# Band gap across crystals that contain zinc: finding a match to the target

The question is which of 14 crystals that contain zinc has a band gap of 1.212 eV, within 0.070 eV. The band gap is calculated for one candidate at a time with PBEsol in VASP 6.6.1.

For each candidate, the mean nearest-neighbour distance is known from previous calculations and is shown below.

| candidate | mean nearest-neighbour distance (Å) |
|---|---|
| ZnIn2TeSe3 (Cm) | 2.532 |
| Zn3CdSe2S2 (R3m) | 2.382 |
| MgZnO2 (F-43m) | 1.970 |
| Mg6ZnCdO8 (P4/mmm) | 2.103 |
| YZnSi (P-62m) | 2.697 |
| Y3Zn2Au (P4/mmm) | 3.042 |
| ZnAg2SnS4 (I-42m) | 2.392 |
| ZnCdNF (P3m1) | 2.090 |
| ZnS (P6_222) | 2.356 |
| MgZn3C4N8 (C2) | 1.419 |
| CaZnCu4 (Cmmm) | 2.561 |
| ZnNi (R-3m) | 2.495 |
| ZnCdSi2O6 (Cm) | 1.826 |
| Zn2SeS (R3m) | 2.350 |

Since earlier results for crystals that contain zinc show that a larger mean nearest-neighbour distance mostly comes with a smaller band gap, that relation is used to decide which candidate to try. The search begins with YZnSi, for which the band gap is 0.000 eV. As the result lies below the target, the search continues with Mg6ZnCdO8, where the mean nearest-neighbour distance is smaller at 2.103 Å, and obtains 1.269 eV. This is the crystal we were looking for, so the search stops here.